To find the biaxial strain in the (001) plane at which NbP (I4_1md) has a volume per atom of 15.66 Å³ (within 0.03 Å³), calculations were run with MS2 using VASP 6.6.1. Within this data set, results can only be looked up at -2, -1, 0, +1 and +2 %.

A first run is made at -2 %. It gives 15.50 Å³.
We know that stretching a crystal usually gives it more volume. With the value so far too low, the next run is placed at 0 %. It gives 15.81 Å³.
A straight line through the last two runs reaches the target at about -1.0 %. The nearest available setting is -1 %, which gives 15.65 Å³.
That lies close enough to the target of 15.66 Å³, so no further runs are needed.